Among 10 crystals that contain cobalt, we want one whose density of states near the Fermi level is 0.97 states/eV per atom, within 0.03 states/eV per atom. The density of states near the Fermi level comes from PBEsol calculations in the unnamed plane-wave code, one crystal at a time. The structures used here come from an earlier relaxation with PBE, which is another method.

We already know the mean atomic mass of all candidates. The table gives it.

```json
[
  {"candidate": "CoNiPd2O4", "structure": "C2/m", "mean atomic mass (u)": 49},
  {"candidate": "Co3RuSi4", "structure": "R3", "mean atomic mass (u)": 49},
  {"candidate": "MnCo2Pd", "structure": "P4mm", "mean atomic mass (u)": 70},
  {"candidate": "Fe4Co3", "structure": "R-3m", "mean atomic mass (u)": 57},
  {"candidate": "Co3Ir", "structure": "R-3m", "mean atomic mass (u)": 92},
  {"candidate": "MnCo2Ni", "structure": "Pmm2", "mean atomic mass (u)": 58},
  {"candidate": "FeCoNi", "structure": "I4mm", "mean atomic mass (u)": 58},
  {"candidate": "Co2Cu", "structure": "I4/mmm", "mean atomic mass (u)": 60},
  {"candidate": "MnCo2Pt", "structure": "Pmm2", "mean atomic mass (u)": 92},
  {"candidate": "Fe2CoNi", "structure": "Cm", "mean atomic mass (u)": 57}
]
```

Among crystals that contain cobalt, the density of states near the Fermi level is mostly higher where the mean atomic mass is higher. This is known from earlier results. We choose candidates with it in mind. For MnCo2Pt, the first candidate, the density of states near the Fermi level is 1.42 states/eV per atom. The result is too high, so we go to a lower mean atomic mass. The next candidate is Co2Cu (mean atomic mass 60 u). We get 0.96 states/eV per atom. So this crystal is the one we wanted. We stop.